Among 12 crystals with the cubic perovskite structure, we look for a bulk modulus of 34.0 GPa within 8.0 GPa. Candidates are run one after another, with PBEsol in SIESTA. Earlier calculations give the formation energy of each candidate. They are listed below.

| candidate | formation energy (eV/atom) |
|---|---|
| GeSnO3 | -1.01 |
| CsSrH3 | -0.55 |
| CsTlI3 | -1.27 |
| CaTaO3 | -2.97 |
| MgTaO3 | -2.41 |
| BaTaO3 | -3.12 |
| LiPbBr3 | -1.02 |
| CsCdBr3 | -1.62 |
| NiHgF3 | -1.47 |
| AgMoO3 | -1.55 |
| PbTiO3 | -2.48 |
| KPbBr3 | -1.40 |

Earlier results show a trend for crystals with the cubic perovskite structure. A higher formation energy usually comes with a lower bulk modulus. We choose candidates with this in mind. The search begins with KPbBr3. The result is 22.9 GPa. The value is below the target. We move to a lower formation energy and try NiHgF3 (-1.47 eV/atom), which gives 38.8 GPa. The result meets the target of 34.0 GPa, so this is our crystal.